A formation energy of -0.523 eV/atom, to within 0.030 eV/atom, is sought among 17 crystals of space group Imm2 that contain boron. One candidate at a time is calculated with r2SCAN in VASP.

Values of the volume per atom are available for all candidates from earlier calculations. They are set out in the following table.

| candidate | volume per atom (Å³) |
|---|---|
| In2BP3 | 20.2 |
| TiTaVB3 | 11.2 |
| B3SbAsP | 14.4 |
| In2B3As5 | 18.7 |
| B5As2P3 | 12.4 |
| B3PN2 | 7.7 |
| GaB2N3 | 7.5 |
| B5Sb3As2 | 16.3 |
| B3Sb2As | 16.6 |
| B3AsP2 | 12.3 |
| GaInBAs3 | 21.2 |
| B5As2N3 | 8.7 |
| Ga2B3AsN4 | 9.5 |
| AlB3P2N2 | 13.8 |
| Al2GaB2As5 | 18.9 |
| Al2B3As2P3 | 15.8 |
| Ga2BAs2P | 18.6 |

Earlier results for crystals of space group Imm2 that contain boron show that a larger volume per atom mostly goes with a higher formation energy. This is used to guide the choice of candidates.

The first crystal calculated is AlB3P2N2, with a formation energy of -0.371 eV/atom. As the value lies above the target, TiTaVB3 is selected, having a smaller volume per atom of 11.2 Å³. It gives -0.535 eV/atom. The search is ended here, since this crystal is the one sought. It was found after two runs.